**Screening crystals that contain zinc for a target band gap**

Here we search for a band gap of 1.453 eV, within 0.090 eV, among 9 crystals that contain zinc. Candidates are calculated one at a time with vdW-DF-cx in SIESTA. Before these calculations, all structures were relaxed with PBEsol.

We already know the mean atomic mass of all candidates. They are listed below.

| candidate | structure | mean atomic mass (u) |
|---|---|---|
| ZnCd3Se4 | Cmmm | 89.81 |
| Na2Zn2SeC | P4mm | 44.62 |
| Cu2ZnSnSe4 | I-42m | 78.38 |
| MgZnO2 | C2/m | 30.42 |
| Zn4CdSe5 | I-4m2 | 76.88 |
| Zn4CdSe5 | R3m | 76.88 |
| Mg3ZnO4 | R-3m | 25.29 |
| MgZn2CdO4 | Amm2 | 41.43 |
| MgZn3O4 | Cm | 35.56 |

Earlier results tell us something useful here: among crystals that contain zinc, the band gap is mostly smaller when the mean atomic mass is higher. The choice of candidates follows this trend.

1. For MgZnO2, our first candidate, the calculation gives 2.331 eV.
2. The result is above the target. We therefore pick a crystal with a higher mean atomic mass, Na2Zn2SeC (44.62 u), and get 0.644 eV.
3. From a linear estimate based on the last two runs, the target should lie at a mean atomic mass near 37.81 u. The closest candidate left is MgZn3O4, with 35.56 u. Its result is 1.458 eV.

This lies within the tolerance of the target, so we have found our crystal.